Find the pressure for which the effective electron mass of ZnSiN2 (R3m) equals 0.452 mₑ, within 0.001 mₑ. The calculations use LDA and run in VASP. The crystal structures were relaxed beforehand with r2SCAN. Only the following settings can be computed: 0, 5, 10 and 15 GPa.

First, a run at 0 GPa. This gives 0.248 mₑ.

The first run used a setting at one end of the range, and its value is too low. Only settings on one side remain. The next run uses 5 GPa. It gives 0.266 mₑ.

This is closer, but the target is not yet reached. We go further, to 15 GPa. There we get 0.452 mₑ.

The target of 0.452 mₑ is reached within the tolerance. The search ends after three runs.